One at a time, 12 crystals that contain nickel are calculated with EAM in LAMMPS 22 Jul 2025 until one gives a longitudinal speed of sound of 4.992 km/s within 0.040 km/s. As a starting point, the table below gives the volume per atom of each candidate from earlier calculations.

| candidate | volume per atom (Å³) |
|---|---|
| FeCo2Ni4Cu (Pmm2) | 11.157 |
| Fe4CoNi3 (R3m) | 11.269 |
| Ni6Pt (R-3m) | 11.434 |
| FeNi2Pt (R-3m) | 11.948 |
| NiAg2 (Immm) | 15.431 |
| Co2Ni9Pt (P4/mmm) | 11.103 |
| FeNi3Pt4 (P-4m2) | 12.713 |
| Ni3Pd2 (C2/m) | 12.719 |
| Fe3CoNi4Pt4 (Pmm2) | 12.029 |
| FeNiPdPt (Pmmm) | 12.871 |
| Fe2Ni5Pd (Pmmm) | 11.661 |
| Fe2CoNi2Pd3 (Amm2) | 12.816 |

Among crystals that contain nickel, a larger volume per atom has mostly gone with a lower longitudinal speed of sound in earlier results. The choice of candidates follows this trend.

The calculation for FeNiPdPt comes first and returns 4.431 km/s.

Since the value is too low, Fe4CoNi3 is tried next, having a smaller volume per atom of 11.269 Å³. It yields 4.981 km/s.

With this, the crystal sought is found after two runs.